# Adjusting the strain along [100] under uniaxial stress to obtain the required transverse strain in Zn2Hg2TeSe3 (Pm)

This section determines, by PET-OMAD-S calculations in UPET, the strain along [100] under uniaxial stress that brings the transverse strain of Zn2Hg2TeSe3 (Pm) to 0.39 % with a tolerance of 0.08 %. The set of permitted settings is limited to -2.4, -1.2, +1.2 and +2.4 %, and any run must use one of these.

The first run, at -2.4 %, gives 0.77 %. It is known that a crystal that is stretched in one direction usually shrinks across it. With the present value too high, the search therefore moves to -1.2 %, which returns 0.38 %.

The result is within tolerance, which concludes the search. An interpolation between runs places the exact value of 0.39 % at around -1.23 %.